Using PBEsol in Quantum ESPRESSO 7.5, we calculate the volume per atom of 10 crystals that contain scandium one by one until one reaches 12.0 Å³ within 0.1 Å³. Each candidate's mean atomic mass is known beforehand:

```
candidate,structure,mean atomic mass (u)
ScAl2B3N6,P31m,17.95
YScN2,C2,40.47
ScAlCu2O4,P2/m,32.88
Na2ScAgF6,Fm-3m,31.28
Sc2AlGaN4,P4/mmm,30.33
Sc2BN3,Immm,23.79
Sr2ScRuO6,C2/m,41.73
Sc3Zn2InO8,R-3m,36.32
Sc4InN5,R-3m,36.47
LiScN2F2,P2_1/c,19.65
```

The choice is guided by earlier results for crystals that contain scandium: there, a higher mean atomic mass mostly means a larger volume per atom.

The first candidate is ScAlCu2O4, with a volume per atom of 11.2 Å³.

Since the value is too low, we pick Sc3Zn2InO8, whose mean atomic mass is higher at 36.32 u. The result is 12.0 Å³.

That matches the target of 12.0 Å³, so this crystal is the one sought. The search ends after two runs.